This brief seeks the share of Ti replaced by Ga that brings the distance to the site's neighbours of Ti (hcp) to 2.838 Å within 0.002 Å, using HSEsol in the unnamed code. Only the following settings can be calculated: 0, 2.08, 3.12 and 5.56 %.

Starting at 5.56 % gives 2.830 Å. The search began at one end of the range, where the value came out too low. Moving to the only side left, 2.08 % gives 2.838 Å. That meets the target of 2.838 Å within the tolerance, and the search stops after two runs.